# Finding the biaxial strain in the (11-20) plane that gives Ga6InAs7 (R3m) the wanted strain normal to the plane

At which biaxial strain in the (11-20) plane does the strain normal to the plane of Ga6InAs7 (R3m) reach -0.4 %, within 0.1 %? We answer this with calculations using PET-MAD-S 1.6+D3(BJ) in UPET. Only the settings -1.6, -0.8, +0.8 and +1.6 % can be used for the runs, so we have to pick from this list.

The calculation at +1.6 % comes first and gives -0.8 %. The value so far is too low. Since a crystal that is stretched in a plane usually gets thinner across it, the next run uses +0.8 %, and it gives -0.4 %. That is close enough to the target of -0.4 %, so the search stops here after two runs.